### Screening sheets that contain scandium by band gap

We searched 10 sheets that contain scandium for a band gap of 2.4 eV (tolerance 0.1 eV), calculating one candidate after another with r2SCAN in the unnamed plane-wave code. Previous calculations provide the mean nearest-neighbour distance for every candidate, listed below.

| candidate | mean nearest-neighbour distance (Å) |
|---|---|
| ScBiSb2Se6 | 2.726 |
| Sc3BiTe5Se | 2.827 |
| ScBiSb2S6 | 2.563 |
| ScBiSb2Te6 | 2.960 |
| Sc2SnTe4 | 2.964 |
| Sc3AsTe5Se | 2.752 |
| ScTe3 | 2.802 |
| Sc3InTe5Se | 2.836 |
| Sc6Te4Se4S | 2.739 |
| ScTeCl | 2.450 |

Among earlier results for sheets that contain scandium, those with a larger mean nearest-neighbour distance mostly have a smaller band gap, which guides the choice here.

For Sc3BiTe5Se, the first candidate, the band gap is 1.2 eV. Below the target, hence a smaller mean nearest-neighbour distance: ScBiSb2S6, with 2.563 Å, gives 1.4 eV. Too low. A smaller mean nearest-neighbour distance should help, so ScTeCl (2.450 Å) comes next, giving 2.4 eV. So this is the one, and the search is complete after three runs.